Adjusting pressure to reach a chosen mean nearest-neighbour distance in GaP (zinc blende)

Target: a mean nearest-neighbour distance of 2.376 Å for GaP (zinc blende), within 0.001 Å. To get there, the pressure is changed and each run is calculated in MACE 0.3.16 with MACE-MPA-0. The available settings are 0, 0.5, 1 and 1.5 GPa, and no others can be run.

Run 1, at 0 GPa, yields 2.385 Å. Pressure usually brings the atoms closer together. With the value too high, that points to 1 GPa as the next setting. Result: 2.375 Å. This meets the target of 2.376 Å. Search ends.